The aim is to find the strain along [010] under uniaxial stress at which SrCaRu2O6 (Amm2) has a density of states near the Fermi level of 0.658 states/eV per atom (tolerance 0.006 states/eV per atom). Calculations were run with PBEsol in VASP 6.6.1. The available settings are limited to -3, -2, -1 and 0 %.

A first calculation at 0 % returns 0.640 states/eV per atom.

An undershoot at the very first run, which used the outermost setting, leaves a single direction open. Moving one step in that direction, to −2 %, gives 0.709 states/eV per atom.

The target lies between the results at −2 % and 0 %, so −1 %, between the two, is tried next. It gives 0.671 states/eV per atom.

The search ends without a match. The target of 0.658 states/eV per atom lies between the results for −1 % and 0 %, which are neighbours among the available settings, yet both are outside the tolerance. −1 % comes closest with 0.671 states/eV per atom. Interpolating linearly gives roughly −0.6 %.